Finding a crystal with a set density among crystals of space group Cmcm

I searched 11 crystals of space group Cmcm for one with a density of 4.4 g/cm³, allowing 0.3 g/cm³ either way. The density of each candidate came from a separate SevenNet-0 calculation in SevenNet. The mean atomic mass of every candidate was known beforehand. Here it is:

| candidate | mean atomic mass (u) |
|---|---|
| LaAu | 168 |
| ZnAl2O4 | 26 |
| Ti2AlO5 | 25 |
| SrRuO3 | 47 |
| CaSi | 34 |
| Al2SiO5 | 20 |
| Pt | 195 |
| MgGe2O5 | 31 |
| LaPt | 167 |
| Hf3Pd2Si3 | 104 |
| SiGe3 | 61 |

Earlier results for crystals of space group Cmcm show that those with a higher mean atomic mass mostly have a higher density. That gives a sensible way to choose which candidate to try.

1. The search begins with Ti2AlO5. Its density is 3.8 g/cm³.
2. The result is below the target. I therefore moved to a crystal with a higher mean atomic mass, namely CaSi (34 u), which gives 2.4 g/cm³.
3. The result for CaSi moved away from the target, against the rule of thumb, so the mean atomic mass is not all that counts. The search goes on. Since the value falls short, the next candidate is SiGe3, whose mean atomic mass of 61 u is higher. The result is 4.5 g/cm³.

That is close enough to 4.4 g/cm³, so the search stops with this crystal.